For TaAlCu (Amm2), the lattice parameter c is to reach 8.4903 Å, within 0.0040 Å. The pressure needed for this is found with PBEsol calculations in the unnamed code. The available runs are limited to 0, 2, 4 and 6 GPa.

At 6 GPa, the first run gives 8.4096 Å. So far the value is too low. It is known that pressure usually shortens the lattice parameters. The search therefore moves to 4 GPa, which gives 8.4361 Å.

A linear estimate from the last two runs puts the target near −0.1 GPa. The closest available setting is 0 GPa, which gives 8.4929 Å. This lies close enough to the target of 8.4903 Å. The search stops after three runs.